### Selection from crystals of space group P4/mmm by density

Among 13 crystals of space group P4/mmm, a density of 6.0 g/cm³ (tolerance 0.2 g/cm³) is sought. Each candidate is calculated in turn with r2SCAN using the unnamed code.

For all candidates, the mean atomic mass is known beforehand:

\begin{tabular}{lr}
\hline
candidate & mean atomic mass (u) \\
\hline
HfVN2 & 64.36 \\
SrSc2HfO6 & 45.20 \\
Ti2AlAuO6 & 41.57 \\
K2TaNbO6 & 44.80 \\
BaTi2PbS6 & 63.26 \\
KCu4S3 & 48.68 \\
Al3Cu2Rh & 51.82 \\
SrSc2TiO6 & 32.14 \\
Al2SbAs & 62.66 \\
SrSc2ZrO6 & 36.48 \\
AuRh & 149.94 \\
FePd3 & 93.78 \\
Ba2HfTiO6 & 59.70 \\
\hline
\end{tabular}

Among crystals of space group P4/mmm, a higher mean atomic mass mostly goes with a higher density, according to earlier results. The search uses this.

Run 1 is Al3Cu2Rh. Its density is 6.6 g/cm³. The value is above the target, so SrSc2HfO6 comes next. Its mean atomic mass, 45.20 u, is lower, and its result is 6.0 g/cm³. This is the crystal that was looked for, after two runs.